**Adjusting the lattice parameter a of AlN (wurtzite) by share of Al replaced by B**

At which share of Al replaced by B does AlN (wurtzite) have a lattice parameter a of 3.0795 Å, within 0.0300 Å? Calculations with LDA in SIESTA 5.4.2 provide the answer. We cannot choose the setting freely, because runs are possible only at 0, 25, 50, 75 and 100 %.

A first calculation at 25 % yields 2.9628 Å. We are below the target, and with only one run the way forward is not clear. At 0 % the value is 3.0867 Å. This is within the tolerance of the target, so the search ends here.